We look for a band gap of 1.3 eV, within 0.1 eV, among 13 crystals of three elements. The candidates are calculated one after the other with G0W0@r2SCAN, run in VASP. A different method, r2SCAN+D3(BJ), was used to relax the structures first. Each candidate comes with a known mean atomic mass, as listed here.

\begin{tabular}{lrr}
\hline
candidate & structure & mean atomic mass (u) \\
\hline
H2C7S6 & P-1 & 19 \\
WMo3Se8 & Imm2 & 92 \\
Sn3SeS5 & R3 & 66 \\
InPS4 & I222 & 46 \\
Sn4TeS7 & P3m1 & 69 \\
BPS4 & I222 & 28 \\
Hf3SeS5 & R3 & 86 \\
GeBiTe3 & P-31m & 133 \\
In2TeSe & P-3m1 & 109 \\
AlIn7S8 & Cm & 68 \\
WMo3S8 & Imm2 & 61 \\
Zr3SeS5 & R3 & 57 \\
H10C15O2 & P-1 & 8 \\
\hline
\end{tabular}

A trend from earlier results guides the choice. Among crystals of three elements, those whose mean atomic mass is higher mostly have a band gap that is smaller.

1. The first candidate is Zr3SeS5, which gives 1.8 eV.
2. That is too high, so next we pick a crystal with a higher mean atomic mass: Sn4TeS7, at 69 u. It gives 1.7 eV.
3. From the last two points, a straight line gives a mean atomic mass of about 117 u for the target. We pick In2TeSe, whose mean atomic mass of 109 u is nearest, and obtain 1.0 eV.
4. The last two results define a straight line. It reaches the target at a mean atomic mass of roughly 92 u, so we take WMo3Se8, with 92 u. The result is 1.2 eV.

The result lies within the tolerance, so we have found the crystal we wanted after four runs.